The task is to find the biaxial strain in the (100) plane at which the mean nearest-neighbour distance of TaNbP2 (Imm2) reaches 2.5334 Å, within 0.0020 Å. We answer this with PET-OMat-S+D3(BJ) calculations in UPET. Runs are limited to 0, +1, +2 and +3 %, and no other setting can be chosen.

At 0 %, the first calculation gives 2.5144 Å.

So far the result is too low, and stretching a crystal usually moves its atoms apart. The search therefore moves to +2 %, on the side that corrects this, and obtains 2.5348 Å.

This meets the target within the tolerance, and the search is complete after two runs.

If one interpolates between the runs, 2.5334 Å itself falls at about +1.86 %.